### Setting the Young's modulus of HfB2 (P6/mmm) through control of share of Hf replaced by Sc

The aim is to find the share of Hf replaced by Sc that brings the Young's modulus of HfB2 (P6/mmm) to 583 GPa within 6 GPa, using PBEsol calculations performed in VASP 6.6.1. The available runs are restricted to the settings 0, 25, 50, 75 and 100 %.

A first calculation at 50 % gives 526 GPa. The value is too low, but one run alone does not indicate the direction of change, so a second run follows at 100 %, giving 454 GPa. A linear estimate from the last two runs places the target near 10 %. The closest setting available, 0 %, yields 585 GPa. With this result the target of 583 GPa is met within the tolerance, and the search ends.

The runs described above are listed below in the order in which they were performed.

```
share replaced (%),Young's modulus (GPa)
50,526
100,454
0,585
```